## Finding the biaxial strain in the (0001) plane that gives ScMn2InO6 (P-3m1) a specified density

The task is to find the biaxial strain in the (0001) plane at which the density of ScMn2InO6 (P-3m1) reaches 5.211 g/cm³, within 0.010 g/cm³. This is answered by calculations with PET-OMat-S in UPET. The settings for which runs can be made are limited to -3.6, -2.4, -1.2 and 0 %. Values between or beyond these cannot be calculated.

A first run is made at 0 %. It gives 5.115 g/cm³.

The current value is too low. It is known that stretching a crystal usually lowers its density, so the search continues with -2.4 %, which yields 5.250 g/cm³.

A linear estimate from the last two results places the target at about -1.7 %. The closest setting available, -1.2 %, gives 5.182 g/cm³.

The target of 5.211 g/cm³ lies between the results for -2.4 % and -1.2 %, which are neighbouring settings, but neither result is within the tolerance. The closer of the two is -1.2 %, with 5.182 g/cm³. A straight line between the two results reaches the target at about -1.7 %.